**Search over strain along [0001] under uniaxial stress for a target density of states near the Fermi level in MnFe3 (R-3m)**

Sought here is the strain along [0001] under uniaxial stress that gives MnFe3 (R-3m) a density of states near the Fermi level of 1.199 states/eV per atom within 0.004 states/eV per atom. The values come from PBEsol in GPAW 26.7.0. At settings other than -1.2, 0, +1.2 and +2.4 %, no runs can be done.

Starting at 0 % yields 1.169 states/eV per atom. Since the value is too low and a single run cannot tell the direction, −1.2 % is tried next, giving 1.138 states/eV per atom.

A straight line through the last two runs reaches the target at about +1.2 %. The nearest available setting, +1.2 %, gives 1.199 states/eV per atom. Target reached: +1.2 % gives 1.199 states/eV per atom, close enough to 1.199 states/eV per atom, after three runs in all.